Which of 10 crystals that contain aluminium has a transverse speed of sound of 2.685 km/s, within 0.050 km/s? To find out, I calculated the transverse speed of sound with PET-OMAD-S in UPET 0.3.1 for one candidate after another.

The table below lists the mean nearest-neighbour distance of each candidate, taken from earlier calculations.

```
candidate	mean nearest-neighbour distance (Å)
Al4Sb3As (P-43m)	2.56
MgAl2 (cubic Laves)	2.86
ScAl2In3N6 (Cm)	1.99
AlGaIn2Sb3As (Cm)	2.61
AlGaInN3 (Cm)	1.94
Al4As3P (P-43m)	2.41
LuAl2InAs4 (P4/mmm)	2.72
AlAgSiTe3Se (P1)	2.47
BaAlGe (P-6m2)	2.86
AlIn5Sb4As2 (Pm)	2.67
```

I chose candidates using a trend from earlier results for crystals that contain aluminium. Within this group, a larger mean nearest-neighbour distance is mostly accompanied by a lower transverse speed of sound. The first candidate was MgAl2. Its transverse speed of sound came out as 2.581 km/s. Since the result was too low, the next candidate needed a smaller mean nearest-neighbour distance. I chose LuAl2InAs4, with 2.72 Å, and got 2.043 km/s. LuAl2InAs4 did not follow the rule of thumb: its result moved away from the target. So the mean nearest-neighbour distance is only part of the picture, and the search continued. Since the result was too low, the next candidate needed a smaller mean nearest-neighbour distance. I chose Al4As3P, with 2.41 Å, and got 3.314 km/s. A straight line through the last two results puts the target at a mean nearest-neighbour distance of about 2.56 Å. Of the candidates left, Al4Sb3As comes nearest with 2.56 Å, and it gave 2.711 km/s. With this result within the tolerance, the search is over after four runs, and this is the crystal I was after.